Adjusting the share of Ni replaced by Ir to set the mean nearest-neighbour distance of Ni2SiGe (Pmm2)

For Ni2SiGe (Pmm2), we searched for the share of Ni replaced by Ir yielding a mean nearest-neighbour distance of 2.44 Å within 0.01 Å, with each run calculated at the PBE level in CP2K 2026.2. Runs can be carried out only at 0, 25, 50, 75 and 100 %, with no intermediate settings.

At 75 %, the initial run returns 2.50 Å.

The result lies above the target. Because the direction of change is not yet known, a second run at 25 % was performed, which gives 2.44 Å.

The result lies close enough to 2.44 Å to fall within the tolerance, and no further runs are needed.